A search of crystals that contain titanium for a prescribed mean nearest-neighbour distance

The question considered here is which of 13 crystals that contain titanium has a mean nearest-neighbour distance of 2.56 Å, within 0.03 Å. The mean nearest-neighbour distance is calculated for one candidate at a time with PET-MAD-S 1.6 in UPET 0.3.1. Each candidate is listed below with its mean atomic mass, a quantity already known:

```
candidate           mean atomic mass (u)
TiSi (Pnma)                        37.98
Ti2P4S (P-6m2)                     35.96
BaTi2PbO6 (Imm2)                   53.63
SrZrTiPbO6 (Pmm2)                  52.99
HfTi3O8 (I-42m)                    37.51
TiNbSi (P3m1)                      56.29
TiGaNiRu (P4mm)                    69.34
Ti2AlCu (Pmmm)                     46.57
TiCo3Ir3Mo (P-4m2)                112.16
TiSiO4 (F-43m)                     23.32
Zr2TiN3 (C2/m)                     45.39
TiSnSe4 (Imma)                     80.41
SrTiO3 (P6_3/mmc)                  36.70
```

For crystals that contain titanium, previous results indicate that the mean nearest-neighbour distance is mostly larger where the mean atomic mass is higher. The choice of the next candidate is based on this trend. HfTi3O8 is calculated first and gives 1.89 Å. Since the value is too low, TiSnSe4 is calculated next, its mean atomic mass (80.41 u) being higher. The result is 2.60 Å. On a linear estimate from the two most recent results, the target corresponds to a mean atomic mass near 77.99 u. The closest remaining candidate is TiGaNiRu, at 69.34 u. Its result is 2.57 Å. Since this result is within the tolerance, the crystal in question is the one looked for.